# MgCdTe2 (P3m1) and pressure: a step-by-step search for a wanted mean nearest-neighbour distance

Our question is at what pressure the mean nearest-neighbour distance of MgCdTe2 (P3m1) reaches 2.808 Å, allowing a tolerance of 0.010 Å. To answer it, we run calculations with SevenNet-l3i5 in SevenNet. Only 0, 2, 4 and 8 GPa are available as settings for the runs, and any answer must be chosen from among them.

The first run is made at 0 GPa and gives a value of 2.835 Å.

With a value that is too high, we can use what physics tells us to pick the next setting. In this case pressure usually brings the atoms closer together, which points toward 4 GPa, and that setting gives 2.749 Å.

A straight line through the last two runs reaches the target at about 1.3 GPa. The nearest setting available is 2 GPa, and it gives 2.787 Å.

Here the search ends without a match. The settings 0 GPa and 2 GPa sit next to each other, and the target 2.808 Å falls between their results, but both miss it by more than the tolerance allows. The nearest is 2 GPa, which gives 2.787 Å, and drawing a straight line between the two results suggests the target would be met at about 1.1 GPa.